Aim: the strain along [0001] under uniaxial stress that brings the volume per atom of CdSnSb2 (P3m1) to 35.547 Å³, within 0.030 Å³. Method: vdW-DF-C09 in SIESTA. The set of settings I can compute is fixed to 0, +1, +2 and +3 %, and no other setting can be checked.

My first calculation is at +1 %, with a result of 35.204 Å³.

So far the value is too low. It is known that stretching a crystal usually gives it more volume. I therefore choose +2 % as the next setting and obtain 35.376 Å³.

The linear estimate from the last two runs is about +3.0 %. The closest setting is +3 %. It gives 35.533 Å³.

The result lies within the tolerance. I end the search after three runs.